# Which of the films that contain indium has the wanted surface energy

Goal: a surface energy of 0.5 J/m², within 0.1 J/m². Candidates: 8 films that contain indium. Method: r2SCAN+D3(BJ)-ATM in the unnamed plane-wave code, one candidate per run. Each candidate has a known mean nearest-neighbour distance from earlier calculations. See the table.

```
candidate,crystal structure,film,mean nearest-neighbour distance (Å)
GaInF6(11-20),R-3,7.8 Å,1.874
InAgSe2(110),I-42d,6.4 Å,2.554
Sc4InN5(110),I4/mmm,6.8 Å,2.204
In4AsP3(11-20),P3m1,10.5 Å,2.538
Ga2InAs3(100),Imm2,6.1 Å,2.466
In2AgAsSe2(100),I-4m2,10.7 Å,2.593
Al3InBAs5(11-20),R3m,7.9 Å,2.336
InN(10-10),wurtzite,15.3 Å,2.118
```

We choose by mean nearest-neighbour distance. For films that contain indium, a larger mean nearest-neighbour distance has mostly gone with a lower surface energy.

First candidate: Al3InBAs5(11-20). Result: 0.7 J/m². This is too high, so we need a larger mean nearest-neighbour distance. Ga2InAs3(100) has 2.466 Å. Its result is 0.8 J/m². Ga2InAs3(100) went the wrong way, against the rule of thumb. The mean nearest-neighbour distance alone does not decide the result. We continue. Since the value lies above the target, In2AgAsSe2(100) follows, with its larger mean nearest-neighbour distance of 2.593 Å. It yields 0.6 J/m². This crystal matches the target. The search ends.